### Worked example: searching crystals of space group Pmm2 that contain niobium for a target density

Here is a search problem. Which of these 13 crystals of space group Pmm2 that contain niobium has a density of 10.691 g/cm³ to within 0.200 g/cm³? We answer it with UPET 0.3.1 at the PET-OMAD-S level, one candidate after another. We already know the mean atomic mass of every candidate, as listed below.

```
candidate,mean atomic mass (u)
Hf5Nb,164
ZrHf2Nb,135
NbRuN2,55
Hf3NbO8,63
Ti5Nb,55
Zr5Nb,92
Ta3NbO10,57
Ti2TaNbSi2Ge2,71
Ti2NbWSi4,61
TaNbN2,75
ScNbGa2,69
Nb2W2Si3Ge,89
TaNb2VAs2P2,79
```

Earlier results for crystals of space group Pmm2 that contain niobium show that those with a higher mean atomic mass mostly have a higher density. We use this to guide the choice. The first candidate is Ti2NbWSi4. Its density comes out as 6.822 g/cm³. Being below the target, the result points to a higher mean atomic mass. For ZrHf2Nb (mean atomic mass 135 u), the calculation gave 10.772 g/cm³. So this crystal is the one we were looking for.